### Finding the biaxial strain in the (111) plane that gives MgO (rock salt) its desired strain normal to the plane

At which biaxial strain in the (111) plane does the strain normal to the plane of MgO (rock salt) reach 0.4 %, within 0.1 %? Calculations with PBE in VASP 6.6.1 are used to answer this question. Calculations are available only at the following settings: -2.4, -1.2, +1.2 and +2.4 %.

Starting at −2.4 % gives a value of 0.8 %. It is well established that a crystal that is stretched in a plane usually gets thinner across it. As the current result was too high, the setting +1.2 % was the sensible next choice, and it returned −0.4 %. The two latest results, joined by a straight line, suggest about −1.2 %. At −1.2 %, the closest available value, the calculation gives 0.4 %. The value is acceptably close to 0.4 %, and no further runs are required.